We have 9 crystals of space group Amm2 and want one whose band gap is 2.4 eV, give or take 0.1 eV. We calculate the band gap for one candidate after another with WC in FLEUR. We take the crystal structures as relaxed beforehand with PBEsol, and compute everything here on top of them.

We start with what we have, the mean atomic mass of every candidate:

| candidate | mean atomic mass (u) |
|---|---|
| Tl2ICl | 142.8 |
| AgAu2Pt3 | 181.2 |
| KNbO3 | 36.0 |
| Ni4CuAuSn2 | 91.6 |
| Co3Ni3W2 | 90.1 |
| LiNbO3 | 29.6 |
| RbNbO3 | 45.3 |
| NaNbO3 | 32.8 |
| Mn5FeGe2 | 59.5 |

If we look at earlier results for crystals of space group Amm2, a higher mean atomic mass mostly comes with a smaller band gap. We choose the next candidate with that in mind.

We start with Ni4CuAuSn2, and its band gap comes out at 0.0 eV. The result is below the target, so we go for a lower mean atomic mass. With LiNbO3, at 29.6 u, we get 2.4 eV. So this is the crystal we are looking for, and we stop after two runs.